**Screening of single layers for a chosen ionisation energy**

This section looks among 13 single layers for one whose ionisation energy lies within 0.08 eV of 6.74 eV. Each candidate was calculated in turn with HSE06 in VASP. All structures had first been relaxed using r2SCAN. The band gap of each candidate is known from earlier calculations and is listed in the following table.

```
candidate     band gap (eV)
Mo2SeS3               2.068
Bi2Sb4Te3Se6          1.119
GaSe                  2.907
BiSbTe2S              1.196
Bi2Sb4Te6Se3          1.006
Zr3TiS8               1.639
HfPtS4                1.690
GaS                   3.289
CrClO                 3.401
CdBi2Te4              1.254
SnO2                  4.381
Pt3Se4S2              2.047
Cr2IBr3Cl2            2.966
```

Earlier results show a tendency among single layers: a larger band gap mostly goes with a higher ionisation energy. This served as a guide for the choice.

1. I began with BiSbTe2S, which gave 5.54 eV.
2. To bring the value up, I chose Mo2SeS3, whose band gap is larger at 2.068 eV. Its result was 6.18 eV.
3. I estimated the required band gap at about 2.831 eV with a straight line through the last two points. GaSe, at 2.907 eV, was the closest match left and gave 6.30 eV.
4. This is too low, so I turned to a crystal with a larger band gap: GaS, whose band gap is 3.289 eV. It gave 6.77 eV.

This crystal is the one that was sought, and the search ended after four runs.